# Finding the pressure that gives YScAlN3 (Imm2) a set lattice parameter a

Goal: a lattice parameter a of 3.102 Å ± 0.002 Å for YScAlN3 (Imm2), by varying the pressure. Calculations: MACE-MPA-0+D3(BJ), MACE. The search is restricted to the settings 0, 4, 8 and 12 GPa.

The first run, at 4 GPa, gives 3.132 Å. Pressure usually shortens the lattice parameters. With the value too high, the search moves to 12 GPa, which gives 3.102 Å. The target of 3.102 Å is met within the tolerance, and the search stops here.